### SiGeO4 (Cmmm): adjusting pressure to reach a set mean nearest-neighbour distance

Runs with rigid-ion Morse in LAMMPS search for the pressure that brings the mean nearest-neighbour distance of SiGeO4 (Cmmm) to 1.828 Å, within 0.001 Å. At 0, 1.5, 3 and 6 GPa a run is possible, and at no other setting.

A first calculation at 0 GPa returns 1.835 Å.

Current value: too high. It is known that pressure usually brings the atoms closer together. Accordingly, 3 GPa comes next and gives 1.828 Å.

That is within the tolerance of the target, so the search ends.